**The isotropic strain at which LaP (CsCl type) reaches a given shortest interatomic distance**

At which isotropic strain does the shortest interatomic distance of LaP (CsCl type) reach 3.050 Å, within 0.010 Å? Calculations with r2SCAN in the unnamed plane-wave code answer this. We are restricted to the settings -3.52, 0, +1.42, +2.59 and +2.92 %, since these are the only ones for which calculations can be run.

The search starts at 0 %, where the calculation gives 3.160 Å. The value so far is too high. Since stretching the lattice lengthens the bonds, the next setting lies on the side that corrects this, and it is −3.52 %. It gives 3.049 Å. This is close enough to the target, and no further run is needed. Exactly 3.050 Å would lie, by interpolation between the runs, at about −3.488 %.